Here, 10 crystals that contain sulfur are candidates. One of them should have a minimum direct gap of 0.4 eV, within 0.1 eV. The candidates are calculated one by one with HSE06@PBE, using GPAW. A separate method, r2SCAN+D3(BJ), was used earlier to relax the structures. The candidates are listed below, with their known mean atomic mass.

```
candidate,mean atomic mass (u)
GaIn3Se3S (Pm),85.4
Ga4Tl4Se7S (P3m1),105.1
PtSnS4 (C2/m),73.7
Pt2SnS6 (P-31m),77.9
Ga4In4Se7S (Pm),82.7
W2SeS3 (Pmm2),90.5
In3TeSeS (Cm),97.2
Ga3InS4 (P3m1),56.5
MoTeS (P6_3mc),85.2
ZrPtS4 (P2/m),69.1
```

Earlier results for crystals that contain sulfur show that those with a higher mean atomic mass mostly have a smaller minimum direct gap. This is used to guide the choice.

For PtSnS4, taken first, a minimum direct gap of 2.1 eV is found. This is too high. So a crystal with a higher mean atomic mass is taken next: Ga4Tl4Se7S, with 105.1 u. It gives 0.3 eV. A value of 0.3 eV is found for Ga4Tl4Se7S. This meets 0.4 eV. All together, two runs were needed.